Formation energy among crystals that contain molybdenum

The aim is to identify, among 12 crystals that contain molybdenum, a crystal whose formation energy is -1.216 eV/atom within 0.070 eV/atom. Calculations with PBEsol in SIESTA 5.4.2 are performed on one candidate at a time. Previous calculations have established the mean nearest-neighbour distance of each candidate, and these values are summarized in the table.

\begin{tabular}{lrr}
\hline
candidate & structure & mean nearest-neighbour distance (Å) \\
\hline
TiAl2Mo & Pmmm & 2.7042 \\
MoP & WC type & 2.4435 \\
TaW2Mo3C6 & P3m1 & 2.1854 \\
AlOs2Mo & Heusler & 2.6447 \\
HfMoN2 & P-3m1 & 2.2106 \\
WMoO6 & P-1 & 1.7929 \\
Ti2NbMoS8 & C2/m & 2.4197 \\
MoO2 & fluorite & 2.1248 \\
TiV2MoN4 & P3m1 & 2.0908 \\
TaW2Mo & Pmmm & 2.7458 \\
AlW3MoS8 & R3m & 2.3230 \\
W2MoGe6 & C222 & 2.6506 \\
\hline
\end{tabular}

Prior results for crystals that contain molybdenum suggest that the formation energy is mostly higher where the mean nearest-neighbour distance is larger, and the search makes use of this relation. The first calculation concerns W2MoGe6 and yields a formation energy of 0.010 eV/atom. Because this value is above the target, the next calculation concerns MoO2, whose mean nearest-neighbour distance is smaller, at 2.1248 Å. It returns -1.843 eV/atom. The last two results, taken along a straight line, suggest a mean nearest-neighbour distance near 2.3027 Å. Among those not yet calculated, AlW3MoS8 comes closest at 2.3230 Å. Its result is -0.977 eV/atom. A linear estimate from the last two results puts the target near a mean nearest-neighbour distance of 2.2683 Å. Of the candidates still available, HfMoN2, at 2.2106 Å, is closest, and its calculation yields -1.256 eV/atom. This crystal thus satisfies the condition of the search, which ends here.